Here the aim is to adjust the biaxial strain in the (001) plane until the density of ZrHfO4 (P2_1/c) comes within 0.02 g/cm³ of 7.00 g/cm³. Each run is a calculation with CHGNet 0.3.0 in the chgnet package. The available settings are limited to -3, -1.5, 0, +1.5 and +3 %, and the answer must be sought among these.

We begin at 0 % and obtain 7.09 g/cm³. The value so far is too high. We know that stretching a crystal usually lowers its density, so the next setting to try is +1.5 %. It gives 6.99 g/cm³. This lies within the tolerance, and we stop the search at this point.